Let me now determine at which biaxial strain in the (11-20) plane the Fermi velocity of NbB2 (P6/mmm) equals 7.88 ×10⁵ m/s to within 0.02 ×10⁵ m/s. I calculate it with PBE+SOC, running SIESTA 5.4.2. Before these calculations, the structures had been relaxed with another method, namely PBEsol. For this question I work with the settings -1, 0, +1 and +2 % only, because those are the ones at which a run can be done.

The first run, at 0 %, gives 8.17 ×10⁵ m/s. Too high, then. I do not yet know which way to move, so I try +1 %, which gives 8.02 ×10⁵ m/s. Drawing a straight line through the last two results, I expect the target near +1.9 %. I take the closest available setting, +2 %, and get 7.89 ×10⁵ m/s. That is within the tolerance, so I stop here.

For reference, here are all of these runs in the order I carried them out.

| strain (%) | mean Fermi velocity (×10⁵ m/s) |
|---|---|
| 0 | 8.17 |
| 1 | 8.02 |
| 2 | 7.89 |